**Finding the strain along [11-20] under uniaxial stress that gives ZnCd2SeS2 (P3m1) a chosen minimum direct gap**

The target is a minimum direct gap of 0.987 eV for ZnCd2SeS2 (P3m1), within 0.005 eV. The setting to vary is the strain along [11-20] under uniaxial stress. Each run uses PBE in VASP 6.6.1. The available settings are 0, +1.2, +2.4 and +3.6 %. No others can be used.

First run: at 0 %, the value is 1.020 eV. An extreme setting was tried first. The value there is too high. Only one direction is left open. Setting +1.2 % is run next. It yields 0.987 eV. This is close enough. The search is complete after two runs.